Which of 11 crystals that contain carbon has a minimum direct gap of 0.810 eV, within 0.070 eV? We calculate the minimum direct gap for one candidate at a time with r2SCAN in GPAW 26.7.0. Before these calculations, all structures were relaxed with PBE.

For guidance, the table below gives the known mean atomic mass of every candidate.

```
candidate  structure  mean atomic mass (u)
VTlC2            R3m                  69.8
VGaC2            R3m                  36.2
VAlC2            R3m                  25.5
SnCO4            I-4                  32.5
HfSiC2           R3m                  57.6
SnCO4             C2                  32.5
Zr3Si5C8        P3m1                  31.9
HfSiC2          P3m1                  57.6
VInC2            R3m                  47.4
LiBC        P6_3/mmc                   9.9
BC2N            Pmm2                  12.2
```

The choice is guided by earlier results for crystals that contain carbon: those whose mean atomic mass is higher mostly have a minimum direct gap that is smaller.

Our first calculation, for HfSiC2 (R3m), yields 1.575 eV. Too high, so a higher mean atomic mass is called for. The next choice is VTlC2, at 69.8 u, and it yields 0.810 eV. That settles it: this is the crystal the search set out to find.